Finding the strain along [001] under uniaxial stress that gives CuAg (P4/mmm) a chosen transverse strain

The question here is at which strain along [001] under uniaxial stress the transverse strain of CuAg (P4/mmm) reaches 1.25 %, to within 0.10 %. We answer it with MS2 calculations in VASP 6.6.1. The available settings are -3, -1.5, +1.5 and +3 %. Any answer therefore has to be one of these values.

The first run, at -1.5 %, gives 0.55 %. The result so far is too low. Since a crystal that is stretched in one direction usually shrinks across it, the next setting should lie on the side that corrects this, so we ran -3 %, which gave 1.25 %. The value is within the tolerance, which completes the search after two runs.